The task: find the thickness of a film with (11-20) faces at which the mean nearest-neighbour distance of MgZn2O3 (P3m1) comes to 1.9171 Å, within 0.0010 Å. The runs use rigid-ion Morse in LAMMPS. Only a limited set of settings is available. It consists of 4.9, 6.5, 8.2 and 9.8 Å.

Run one is at 9.8 Å. It yields 1.9336 Å. At the end of the range, the first run gave a value that is too high. That leaves settings on one side only. Next is 6.5 Å, which gives 1.9175 Å. That is close enough to 1.9171 Å. The search stops after two runs.